### Adjusting the strain normal to the plane of ZrHfTiN3 (Imm2) by varying the biaxial strain in the (001) plane

In this example we ask at which biaxial strain in the (001) plane the strain normal to the plane of ZrHfTiN3 (Imm2) reaches -0.6 %, within 0.1 %. We answer the question with calculations using PBE in VASP 6.6.1. In the present case, a calculation can be run at -1.6, -0.8, +0.8 and +1.6 % only.

A first calculation is made at +1.6 %. The result is -1.1 %.

The current value is too low. From physics we expect the following: a crystal that is stretched in a plane usually gets thinner across it. Following this, we continue with -0.8 % and obtain 0.6 %.

Assuming a straight line through the two most recent points, we expect the target at about +0.89 %. The run at +0.8 %, the nearest available setting, gives -0.6 %.

This is within the tolerance of the target, so the search ends here after three runs.